We search 11 films that contain silver for a crystal with a density of states near the Fermi level of 0.63 states/eV per atom, accepting deviations up to 0.02 states/eV per atom. Each candidate is calculated separately with PBE in VASP 6.6.1.

The following table lists the mean nearest-neighbour distance of each candidate, as known from earlier calculations.

| candidate | crystal structure | film | mean nearest-neighbour distance (Å) |
|---|---|---|---|
| Mg4CdAg5(110) | P4/mmm | 7.1 Å | 2.85 |
| AgSnSe2(11-20) | R-3m | 4.1 Å | 2.63 |
| CoAg(11-20) | WC type | 4.1 Å | 2.48 |
| AlCuAg(11-20) | R3m | 5.7 Å | 2.52 |
| Al2NiAg(010) | C2/m | 4.3 Å | 2.55 |
| CoAgSi2(010) | Pmn2_1 | 6.5 Å | 2.36 |
| MgAlAg2(110) | Heusler | 9.2 Å | 2.81 |
| CdAg2(010) | Immm | 8.3 Å | 2.94 |
| Al2CuAg(11-20) | R3m | 5.8 Å | 2.56 |
| InAg2(11-20) | R-3m | 4.7 Å | 2.85 |
| AgRu(11-20) | WC type | 8.1 Å | 2.55 |

Since earlier results for films that contain silver show a lower density of states near the Fermi level mostly accompanying a larger mean nearest-neighbour distance, this relation serves as a guide in the search.

The calculation for InAg2(11-20), the first candidate, yields 0.52 states/eV per atom. The result is below the target, so we continue with MgAlAg2(110), a candidate with a smaller mean nearest-neighbour distance (2.81 Å), and obtain 0.35 states/eV per atom. With MgAlAg2(110) the value moved in the wrong direction, so the mean nearest-neighbour distance alone does not decide the result. Nevertheless, the search is continued. Since the result lies below the target, we turn to a crystal with a smaller mean nearest-neighbour distance, namely AgSnSe2(11-20) at 2.63 Å. It gives 0.64 states/eV per atom. With this value inside the tolerance, the crystal sought has been found, and the search ends after three runs.